Which strain along [111] under uniaxial stress gives the target Drude plasma energy in TiN (rock salt)

Which strain along [111] under uniaxial stress gives TiN (rock salt) a Drude plasma energy of 7.538 eV, within 0.005 eV? This is found by calculation, with RPBE in VASP. Runs are possible only at -2, -1, 0, +1 and +2 %.

First run at 0 %: the result is 7.488 eV.
The value is below the target. With only one run the direction is unclear, so +2 % is tried next, giving 7.404 eV.
The last two runs, joined by a straight line, point to about -1.2 %. The run is made at -1 %, the nearest setting, and gives 7.527 eV.
Still short of the target, so the search continues in the same direction to -2 %, giving 7.540 eV.
This lies close enough to the target of 7.538 eV, and the search stops after four runs.